## Determination of the pressure at which SiC (R3m) attains a prescribed lattice parameter a

The following question is considered: at which pressure is a lattice parameter a of 3.0704 Å obtained for SiC (R3m), within 0.0020 Å? It is answered by calculations with PET-MAD-S 1.6 in UPET. The settings open to calculation are restricted to 0, 2, 4, 6 and 8 GPa.

A first calculation is made at 0 GPa, giving 3.0811 Å. The value obtained so far is too high. Since pressure usually shortens the lattice parameters, the next run is made at 2 GPa, which gives 3.0713 Å. With this result the target of 3.0704 Å is reached within the tolerance, and the search is ended.